Question: which strain along [001] under uniaxial stress gives VW2MoS8 (Pmm2) a transverse strain of −0.13 %, to within 0.03 %? Runs with tblite 0.8.0 at the GFN1-xTB level settle it. The calculations are limited to -2, -1, +1 and +2 %.

Starting at +2 %, we obtain −0.27 %. The current value is too low. A crystal that is stretched in one direction usually shrinks across it, so −1 % is the next choice, and it gives 0.15 %.

From a straight line through the last two runs, the estimate is +1.0 %. The run at +1 %, nearest to it, gives −0.14 %. That is within tolerance, so no further run is needed. The search took three runs.